Control of the volume per atom of HfNbN2 (P4/mmm) by the strain along [100] under uniaxial stress

The aim is to find the strain along [100] under uniaxial stress that brings the volume per atom of HfNbN2 (P4/mmm) to 11.41 Å³ within 0.01 Å³. We calculate this with PET-OMat-S in UPET 0.3.1. We compute this quantity only at -1, 0, +1 and +2 %.

At 0 %, the calculation yields 11.34 Å³. With the current value too low, we turn to +1 %, because stretching a crystal usually gives it more volume. This run yields 11.38 Å³. From a linear estimate, the target lies at about +1.7 %. The nearest setting we can use is +2 %, and it yields 11.41 Å³. With this value inside the tolerance around the target of 11.41 Å³, the search concludes.